The question is which of 11 crystals that contain strontium has a band gap of 4.82 eV, within 0.10 eV. The band gap is calculated with TASK in VASP 6.6.1, one candidate at a time. The crystal structures were relaxed with PBEsol before these calculations. Below is the mean atomic mass of each candidate, known before the search.

| candidate | structure | mean atomic mass (u) |
|---|---|---|
| BaSrTi2O6 | Pmm2 | 41.67 |
| Sr3As2 | Immm | 82.54 |
| Sr3As2 | R-3c | 82.54 |
| Sr3As2 | Fdd2 | 82.54 |
| SrSnO3 | R-3c | 50.87 |
| SrHfO3 | R-3c | 62.82 |
| SrZrO3 | R3c | 45.37 |
| SrO | rock salt | 51.81 |
| SrTiO3 | R3c | 36.70 |
| SrTiO3 | Amm2 | 36.70 |
| Sr3As2 | P-3m1 | 82.54 |

Among crystals that contain strontium, a higher mean atomic mass usually goes with a smaller band gap. The search uses this to pick the next candidate.

Candidate one is Sr3As2 (R-3c). Its calculated band gap is 2.55 eV.

This lies below the target. Next is SrO, whose mean atomic mass is lower, at 51.81 u. Its result is 4.88 eV.

The search is complete after two runs. This crystal meets the target.